### Search over biaxial strain in the (10-10) plane for a target density of Te (P3_121)

The aim is a density of 6.681 g/cm³ for Te (P3_121), within 0.004 g/cm³, and the biaxial strain in the (10-10) plane needed for it is determined by calculation (PBE+D3(BJ), GPAW). Runs are possible at 0, +0.5, +1 and +1.5 % and at no other settings.

A first run was made at +1.5 %, giving 6.595 g/cm³. It is known that stretching a crystal usually lowers its density. As the current value is too low, +1 % is chosen for the next run, and a value of 6.623 g/cm³ is obtained. The linear estimate based on the last two runs is about -0.04 %. Since 0 % is the nearest available setting, it was chosen, giving 6.678 g/cm³. The value is accepted, since it falls within the tolerance of the target. The search ends after three runs.

The runs reported so far are collected in the following table, in the order in which they were made.

```json
[
  {"strain (%)": 1.5, "density (g/cm³)": 6.595},
  {"strain (%)": 1, "density (g/cm³)": 6.623},
  {"strain (%)": 0, "density (g/cm³)": 6.678}
]
```